### Nb3VCN3 (Pmm2): solving for the strain along [010] under uniaxial stress that yields a given volume per atom

At what strain along [010] under uniaxial stress does Nb3VCN3 (Pmm2) reach a volume per atom of 10.42 Å³, to within 0.01 Å³? To find out, we run PBE calculations in VASP at several settings. The settings available for a run are -2, -1, 0, +1 and +2 %, and nothing in between.

We start at 0 % and get 10.47 Å³. We know that stretching a crystal usually gives it more volume. With the current value too high, the workflow steps to -2 % and obtains 10.36 Å³.

Drawing a straight line through the last two points puts the target near -0.9 %. We run at -1 %, the closest setting we can use, and get 10.42 Å³. Since the value is within the tolerance, the workflow stops at this point.